Here the question is which of 12 crystals of the CsCl type reaches a phonon-limited resistivity at 300 K of 5.0 μΩ cm, within 0.4 μΩ cm. The candidates are calculated with PBEsol in the unnamed plane-wave code, one at a time.

Each candidate's Fermi velocity has been calculated before, and the values are summarised below.

| candidate | mean Fermi velocity (×10⁵ m/s) |
|---|---|
| SrLi | 4.6 |
| BeNi | 4.3 |
| VRe | 5.4 |
| ZrOs | 9.4 |
| CaLi | 5.4 |
| MgRh | 6.0 |
| LuAg | 6.2 |
| LiLu | 3.2 |
| NaSr | 6.0 |
| WMo | 6.4 |
| VMo | 6.9 |
| LiPd | 7.4 |

Earlier results for crystals of the CsCl type show that those with a higher Fermi velocity mostly have a lower phonon-limited resistivity at 300 K, and this guides the choice of candidates.

Our first choice is LuAg, and its phonon-limited resistivity at 300 K turns out to be 13.8 μΩ cm. This is too high, so a crystal with a higher Fermi velocity comes next: LiPd, with 7.4 ×10⁵ m/s. It gives 3.4 μΩ cm. A straight line through the last two results puts the target at a Fermi velocity of about 7.2 ×10⁵ m/s. Of the remaining candidates, VMo comes nearest, with 6.9 ×10⁵ m/s, and gives 5.1 μΩ cm. This crystal therefore meets the target, and the search stops after three runs.